We want the band gap of Cu2O (Pn-3m) to come to 2.052 eV, within 0.004 eV, and ask which strain along [110] under uniaxial stress achieves this. The answer comes from HSE06 calculations in VASP 6.6.1. The atomic positions and cell shapes come from an earlier relaxation with PBEsol. The choice is restricted to 0, +1.5, +3 and +4.5 %, since these are the only settings at which a run can be made.

The first run, at +4.5 %, gives 1.990 eV.

An extreme setting was used first, and it produced a value below what we want. The search can only go one way from there. The next run, with +3 %, gives 2.019 eV.

By a straight-line estimate from the two latest runs, we need about +1.3 %. The closest setting is +1.5 %, which gives 2.049 eV.

This is within the tolerance, and the search ends here after three runs.